We search for the biaxial strain in the (110) plane at which the density of B2AsN (P-4m2) reaches 4.83 g/cm³ within 0.01 g/cm³, using GFN1-xTB calculations in tblite. The available settings are limited to -1, -0.5, 0, +0.5 and +1 %.

At -1 %, the first calculation yields 4.86 g/cm³. The current value is too high. Since stretching a crystal usually lowers its density, the next run uses -0.5 % and gives 4.83 g/cm³. The result meets the target of 4.83 g/cm³ within the tolerance, so the search stops after two runs.